The task is to find the strain along [11-20] under uniaxial stress at which LiNbO3 (R3c) has a mean nearest-neighbour distance of 1.911 Å, within 0.001 Å. The calculations are carried out with PBEsol in VASP 6.6.1. Calculations can only be run at the following settings: -2, -1, 0, +1 and +2 %.

We start at 0 %, which gives 1.917 Å. Our value is too high. It is known that stretching a crystal usually moves its atoms apart, so the search continues with -1 %. This gives 1.911 Å. This result is close enough to the target, so no further runs are needed.